This section asks which biaxial strain in the (001) plane gives Sc3Al2InN6 (Cm) a minimum optical phonon frequency of 141.12 cm⁻¹, within 0.80 cm⁻¹. Each run is a PBEsol calculation in the unnamed code. Runs are only possible at the following settings: -1.5, -0.75, 0, +0.75 and +1.5 %.

The first run, at 0 %, gives 137.65 cm⁻¹. This is too low, and a single run does not show which way to go, so a second run follows at +1.5 %. It gives 129.11 cm⁻¹.

From a linear estimate based on the last two runs, the target lies at about -0.61 %. Running at -0.75 %, the nearest available setting, yields 141.20 cm⁻¹. The result falls within the tolerance, which completes the search in three runs.